**Target in-plane stress for TiW4 (Fmmm): search over biaxial strain in the (001) plane**

Using VASP 6.6.1 with PBEsol, we vary the biaxial strain in the (001) plane for TiW4 (Fmmm) until its in-plane stress comes to 3.72 GPa, within 0.80 GPa. Calculations can be done at -1.6, -0.8, +0.8 and +1.6 % only, which sets the resolution of the answer.

At -0.8 %, the first result is -4.15 GPa. Setting +0.8 % is tried next and gives 3.76 GPa. The choice follows from the last result being too low, since more stretching needs more tensile stress. With this, the target is met and the search is complete.